Problem: at which pressure does the lattice parameter a of Cu3Au (Cu3Au type) reach 3.683 Å, within 0.003 Å? Calculations with LDA in GPAW 26.7.0 answer this. Runs can be carried out at 0, 4, 8 and 12 GPa and at no other setting.

The first run, at 4 GPa, gives 3.659 Å. The last result is too low, and pressure usually shortens the lattice parameters. Accordingly, 0 GPa is tried next. It yields 3.684 Å. The tolerance is met, so no further run is needed.